We next determine the pressure that gives MgHgS2 (P-4m2) a mean nearest-neighbour distance of 2.45 Å, within 0.01 Å, through a series of PET-OMat-S calculations in UPET. Runs are available at 0, 1, 2 and 4 GPa and at no other settings.

Beginning at 0 GPa, we find 2.50 Å. The value so far is too high. Since pressure usually brings the atoms closer together, the next run moved to 1 GPa, which gave 2.49 Å. The linear estimate based on the last two runs is about 5.0 GPa. Running at 4 GPa, the nearest setting on offer, gives 2.45 Å. The result falls within the tolerance, so this setting is the one we keep.